Search for the biaxial strain in the (110) plane that yields a target band gap in LiGeBO4 (I-4)

The biaxial strain in the (110) plane required for the band gap of LiGeBO4 (I-4) to reach 4.683 eV, within a tolerance of 0.005 eV, is located by a series of PBEsol+D3(BJ) runs in GPAW with local orbitals. All calculations were carried out on structures previously relaxed with PBEsol. Calculations were restricted to -0.5, 0, +0.5 and +1 %.

An initial run at +0.5 % yields 4.625 eV.

The result is too low. Since a single run does not indicate which direction to take, a further calculation at -0.5 % is made, yielding 4.683 eV.

The tolerance is therefore satisfied, and the search was completed after two runs.